**Search for the biaxial strain in the (11-20) plane at which NbN (NiAs type) reaches a target Fermi velocity**

The target is a Fermi velocity of 5.01 ×10⁵ m/s for NbN (NiAs type), with an accepted deviation of 0.02 ×10⁵ m/s. The required biaxial strain in the (11-20) plane is found from a series of LDA calculations in GPAW. Calculations can be performed only at -0.5, 0, +0.5 and +1 %.

The first run is made at 0 % and gives 4.91 ×10⁵ m/s. The result is too low, and one run does not show which way the setting should be changed. A second run is therefore made at -0.5 %, giving 5.02 ×10⁵ m/s. This is within the tolerance around the target of 5.01 ×10⁵ m/s, and the search is ended after two runs. For a result of exactly 5.01 ×10⁵ m/s, interpolation between the runs gives a setting of approximately -0.455 %.